## Searching among crystals that contain arsenic for a given effective electron mass

Our search covers 15 crystals that contain arsenic. The target is an effective electron mass of 0.14 mₑ with a tolerance of 0.02 mₑ. Each step is one calculation with PBE in CP2K. Before these calculations, each structure had been relaxed with PBEsol. For every candidate, the band gap is already known from earlier calculations. Here they are.

```
candidate	structure	band gap (eV)
Al4SbAs2P	Amm2	0.66
Al2GaIn2As5	Pm	0.42
Al2Ga5InAs8	Pm	0.49
AlAsO4	P-42_1m	1.60
Al2In3As5	Imm2	0.46
AlGa5As2P4	Cm	1.34
CaZn2As2	P-3m1	0.49
In3AsP2	Cc	0.31
AlFeAs2O6	R3m	0.93
Ga2InAs2P	I-4m2	0.40
Al7SbAs6	R3m	0.57
Al3InAs2P2	R3m	1.45
Ba3AlAs3	Cmce	0.59
Cs4MnAs2Cl12	R-3m	1.81
Al2InAs3	Cm	1.10
```

A trend from earlier results guides the choice. Among crystals that contain arsenic, those whose band gap is larger mostly have an effective electron mass that is larger. We start the search with Al2InAs3 and obtain 0.08 mₑ. The value is below the target. We therefore choose Al3InAs2P2, which has a larger band gap of 1.45 eV, and obtain 0.34 mₑ. A linear estimate from the last two results points to a band gap of about 1.18 eV. Among the remaining crystals, AlGa5As2P4 is closest at 1.34 eV, and it yields 0.13 mₑ. This crystal meets the target of 0.14 mₑ. The search took three runs.